**Which strain along [110] under uniaxial stress brings the volume per atom of K4Br2O (I4/mmm) to a set value?**

The task is to find the strain along [110] under uniaxial stress at which K4Br2O (I4/mmm) has a volume per atom of 30.800 Å³, within 0.020 Å³. Calculations with PBEsol in VASP provide the answer. Only the settings 0, +1, +2 and +3 % are available for runs.

A first calculation at +2 % gives 31.053 Å³. The current value is too high. From physics we know that stretching a crystal usually gives it more volume, so +1 % is the sensible next choice. It yields 30.919 Å³. A straight line through the last two runs reaches the target at about +0.1 %. The nearest available setting is 0 %, which gives 30.788 Å³. The value is within the tolerance, and the search ends after three runs.

The following table gathers the runs described above, in the order in which they ran.

| strain (%) | volume per atom (Å³) |
|---|---|
| 2 | 31.053 |
| 1 | 30.919 |
| 0 | 30.788 |